### Screening crystals that contain oxygen for a target minimum direct gap

Among 13 crystals that contain oxygen, the aim is to find a crystal with a minimum direct gap of 6.6 eV, within 0.2 eV. Each candidate is calculated in turn, using r2SCAN+D3(BJ) in GPAW 26.7.0. Structural relaxation was carried out earlier with PBEsol, and the relaxed structures served as input for these calculations. The mean atomic mass of every candidate is already known and is listed in the table below.

```
candidate          mean atomic mass (u)
SiO2 (P6_222)                        20
GeO2 (P3_221)                        35
NaCu3O2 (R-3m)                       41
Ga2O3 (R-3c)                         37
In2SiGeO7 (Cm)                       40
SnSiO4 (P6_3)                        35
MgZnO2 (P-4m2)                       30
AlAsO4 (I-4)                         28
Al2O3 (C2/m)                         20
Cu8SO3 (P-42m)                       49
ZnO (zinc blende)                    41
Na2Li2TeO (R-3m)                     34
ZnO (wurtzite)                       41
```

The choice is guided by earlier results for crystals that contain oxygen, where the minimum direct gap is mostly smaller when the mean atomic mass is higher.

Starting the search, MgZnO2 is calculated first and gives 2.5 eV. Since the result lies below the target, a crystal with a lower mean atomic mass is taken next: SiO2, at 20 u, which gives 6.5 eV. Since the result lies within the tolerance around the target of 6.6 eV, this crystal is the one sought, and the search is complete.